# Effect of strain along [001] under uniaxial stress on the density of BaSnO3 (cubic perovskite)

Calculations with rev-vdW-DF2 in CP2K were run to find the strain along [001] under uniaxial stress that brings the density of BaSnO3 (cubic perovskite) to 6.802 g/cm³, within 0.006 g/cm³. For this search, the permitted settings are -1, 0, +1 and +2 % and no others.

The search begins at 0 %, which gives 6.880 g/cm³. So far the value is too high. Since stretching a crystal usually lowers its density, the next setting lies on the side that corrects this, and +2 % gives 6.805 g/cm³. This lies within the tolerance, and the search ends here.